Calculations with PBE in CP2K 2026.2 are run on one candidate at a time to find which of 14 crystals of the NiAs type has a Fermi velocity of 5.000 ×10⁵ m/s, within 0.100 ×10⁵ m/s. The crystal structures used here had already been relaxed with PBEsol before these calculations were run.

Each candidate's mean atomic mass was already known, and these values are collected below.

```
candidate  mean atomic mass (u)
MnTe                         91
PtPb                        201
CrN                          33
CrSb                         87
TiTe                         88
PdSe                         93
CoSe                         69
NiS                          45
CoPt                        127
RhTe                        115
CrSe                         65
TaN                          97
CoPd                         83
NiBi                        134
```

Earlier results for crystals of the NiAs type show that those with a higher mean atomic mass mostly have a higher Fermi velocity, and this guided the choice of candidates.

A first calculation, for PdSe, returns 4.806 ×10⁵ m/s. Being below the target, this calls for a higher mean atomic mass. The next candidate is therefore TaN, whose mean atomic mass of 97 u leads to 4.873 ×10⁵ m/s. Since the value lies below the target, the search moves to a higher mean atomic mass and takes RhTe (115 u), which yields 5.080 ×10⁵ m/s. That result matches the target of 5.000 ×10⁵ m/s, so this crystal is the one that was sought.